### Screening of bismuth-doped crystals for change in volume per atom

Which of 12 bismuth-doped crystals has a change in volume per atom of 3.431 %, to within 0.200 %? To answer this, the change in volume per atom is calculated for individual candidates in turn, using PBEsol in VASP 6.6.1. For each candidate, the distance to the site's neighbours is already known from previous calculations and is listed below.

```
candidate  crystal structure                      defect  mean distance to neighbours (Å)
PbSnS2                P4/mmm  Bi-doped, cell of 32 atoms                             2.85
ZrWN2                  P-6m2  Bi-doped, cell of 32 atoms                             2.24
SnSiO4                  P2_1  Bi-doped, cell of 24 atoms                             2.20
Sb                      R-3m  Bi-doped, cell of 32 atoms                             3.15
ZnS                   P6_3mc  Bi-doped, cell of 32 atoms                             2.71
Si5SnC6                 P3m1  Bi-doped, cell of 48 atoms                             2.18
Sn4TeS7                  R3m  Bi-doped, cell of 24 atoms                             2.78
Ge3N4                  I-43d  Bi-doped, cell of 28 atoms                             2.18
SiGe             zinc blende  Bi-doped, cell of 32 atoms                             2.70
KSnAs                 P6_3mc  Bi-doped, cell of 24 atoms                             2.79
WN                    P6_3mc  Bi-doped, cell of 32 atoms                             2.41
Mg2MoN2Cl              P-6m2  Bi-doped, cell of 24 atoms                             2.43
```

Within bismuth-doped crystals, earlier results show a smaller change in volume per atom for most of those with a larger distance to the site's neighbours. This serves as a guide in choosing among the candidates.

A first calculation, for Bi-doped Sb, gives 0.567 %.

Since the result falls short of the target, the next candidate should have a smaller distance to the site's neighbours. This is Bi-doped SiGe (2.70 Å), which gives 2.216 %.

From a straight line through the previous two results, the target should lie at a distance to the site's neighbours of about 2.37 Å. The nearest remaining crystal, Bi-doped WN at 2.41 Å, gives 3.532 %.

This crystal meets the target of 3.431 % within the tolerance and is the one sought.